# Adjustment of biaxial strain in the (0001) plane to reach a target density of states near the Fermi level in Ir (hcp)

The search concerns Ir (hcp) and asks which biaxial strain in the (0001) plane brings its density of states near the Fermi level to 1.12 states/eV per atom, within 0.01 states/eV per atom. The answer is obtained from LAK calculations in VASP. Calculations are available only at -2, -1, 0, +1 and +2 %.

At +2 %, the starting point, the calculation gives 1.29 states/eV per atom. A value that is too high at the very edge of the range leaves only one direction open. Accordingly, 0 % is tried next, with a result of 1.19 states/eV per atom. A straight line through the last two runs reaches the target at about -1.4 %. The nearest available setting lies at -1 %, where the result is 1.15 states/eV per atom. On a linear estimate from the last two points, the target would be met at about -1.7 %. A run at -2 %, the nearest setting available, gives 1.12 states/eV per atom. This satisfies the tolerance. The search therefore ends, having required four runs in total.